Which of 12 potassium vacancies has a defect formation energy of 5.55 eV, within 0.20 eV? The defect formation energy is calculated with PBEsol in Quantum ESPRESSO, one candidate at a time. The table below lists the candidates together with their outward shift of the neighbours, as obtained in earlier calculations.

```
candidate,crystal structure,defect,mean outward shift of neighbours (Å)
K,fcc,"K vacancy, cell of 26 atoms",-0.04
K2Ag2TeSe,P4mm,"K vacancy (next to 4 Ag, 4 Se and 1 Te), cell of 23 atoms",-0.06
KTaO3,cubic perovskite,"K vacancy, cell of 34 atoms",0.03
K2TaNbO6,Fm-3m,"K vacancy, cell of 39 atoms",0.02
KPd2O3,R-3m,"K vacancy, cell of 23 atoms",0.05
K2PdCl4,P4/mmm,"K vacancy, +0.75% biaxial strain in the (001) plane, cell of 27 atoms",0.07
KNbO3,Amm2,"K vacancy, cell of 29 atoms",0.03
K2WCl6,Fm-3m,"K vacancy, cell of 35 atoms",0.02
K2GeF6,P-3m1,"K vacancy, cell of 26 atoms",0.05
KBr,CsCl type,"K vacancy, cell of 31 atoms",0.11
KHF2,I4/mcm,"K vacancy, cell of 31 atoms",0.15
K3Ta2NbO9,P4/mmm,"K vacancy (site 2 of 2), cell of 29 atoms",0.02
```

In earlier results for potassium vacancies, the outward shift of the neighbours and the defect formation energy mostly rise together: a larger outward shift of the neighbours is accompanied by a higher defect formation energy. The choice of candidates follows this trend.

1. For the K vacancy in K2WCl6, the first candidate, a defect formation energy of 2.62 eV is calculated.
2. As the value lies below the target, the K vacancy in KBr is selected, having a larger outward shift of the neighbours of 0.11 Å. It gives 4.04 eV.
3. Since the result is too low, a larger outward shift of the neighbours is required. The candidate the K vacancy in KHF2 (0.15 Å) gives 6.83 eV.

On the basis of the results obtained and the rule by which the search was guided, the wanted crystal is expected to have an outward shift of the neighbours between 0.11 Å and 0.15 Å. No untried candidate falls within this range, and the search is therefore closed without a match. The closest result, 6.83 eV, was obtained for the K vacancy in KHF2.